This search looks for a crystal with a formation energy of -2.17 eV/atom, within 0.07 eV/atom, among 11 crystals of three elements. Each candidate is calculated separately with r2SCAN as implemented in VASP. The table below lists the mean nearest-neighbour distance of each candidate, taken from earlier calculations.

```
candidate  structure  mean nearest-neighbour distance (Å)
Ge2SnO3       P4/mmm                                 2.14
ZrNbC           P3m1                                 2.24
W2MoO9         P-3m1                                 1.90
BaAg2S2        P-3m1                                 2.76
ScIn3O6           R3                                 2.11
V2Pb3O7       I4/mmm                                 2.11
Zn2CdS3       Cmc2_1                                 2.37
AuPdSn2         P3m1                                 2.77
Zn4SeS3         P3m1                                 2.35
VGaSe2          R-3m                                 2.57
ScAsO4           I-4                                 1.73
```

Within crystals of three elements, earlier results associate a larger mean nearest-neighbour distance mostly with a higher formation energy, which guides the choice.

The first candidate is ScAsO4, with a calculated formation energy of -2.35 eV/atom. Since the value falls short of the target, the search moves to a larger mean nearest-neighbour distance and takes W2MoO9 (1.90 Å). Its result is -2.19 eV/atom. This meets the target within the tolerance, and the crystal sought is thus identified.